### Data on Li2AlGaO4 (Pc): minimum direct gap versus biaxial strain in the (001) plane

This section follows a search for the biaxial strain in the (001) plane that brings the minimum direct gap of Li2AlGaO4 (Pc) to 3.953 eV, with a tolerance of 0.008 eV, based on PBEsol runs in VASP. Runs are available at 0, +1, +2 and +3 % and at no other settings, which means the setting in question can only be one of these.

The initial run is made at 0 % and gives 4.042 eV. The first run sat at one end of the available settings, and its value came out too high. That left settings on one side only, so the search moved to +2 %, which gave 3.949 eV. This satisfies the tolerance, and the search is complete. By interpolation between the runs, exactly 3.953 eV would fall at about +1.91 %.